Among 8 crystals that contain silver, one is wanted with an elastic constant C33 of 281 GPa, give or take 3 GPa. The elastic constant C33 comes from EAM calculations in LAMMPS, run for one candidate at a time. Earlier calculations already give the mean nearest-neighbour distance for every candidate, as listed here.

```json
[
  {"candidate": "Ag6Au7 (R-3m)", "mean nearest-neighbour distance (Å)": 2.7444},
  {"candidate": "AlCo2Ag (P-6m2)", "mean nearest-neighbour distance (Å)": 2.6920},
  {"candidate": "Ti7Al4Ag3 (P4mm)", "mean nearest-neighbour distance (Å)": 2.8716},
  {"candidate": "TiAg2Au (P4/mmm)", "mean nearest-neighbour distance (Å)": 2.8340},
  {"candidate": "CuAgPt2 (P4/mmm)", "mean nearest-neighbour distance (Å)": 2.6905},
  {"candidate": "Ag4Au (R-3m)", "mean nearest-neighbour distance (Å)": 2.8738},
  {"candidate": "CoAg3 (R-3m)", "mean nearest-neighbour distance (Å)": 2.7259},
  {"candidate": "Cu2Ag3 (P4/nmm)", "mean nearest-neighbour distance (Å)": 2.7093}
]
```

Among crystals that contain silver, a larger mean nearest-neighbour distance has mostly gone with a lower elastic constant C33 in earlier results. That is a useful guide for picking the next candidate. A first calculation for CoAg3 yields an elastic constant C33 of 195 GPa. That is below the target. Next comes CuAgPt2, with a smaller mean nearest-neighbour distance of 2.6905 Å, and it gives 281 GPa. So this is the crystal in question, and the search stops after two runs.